Using PBEsol in VASP, we look for the biaxial strain in the (0001) plane that brings the in-plane stress of LiAlPI (P6_3mc) to 0.63 GPa, with a tolerance of 0.10 GPa. The available settings are limited to -2, -1, +1 and +2 %.

At -2 %, the first calculation yields -1.38 GPa. Our current value is too low, and more stretching needs more tensile stress. The search therefore moves to +1 %, which gives 0.59 GPa. This lies within the tolerance around the target of 0.63 GPa, and the search stops after two runs.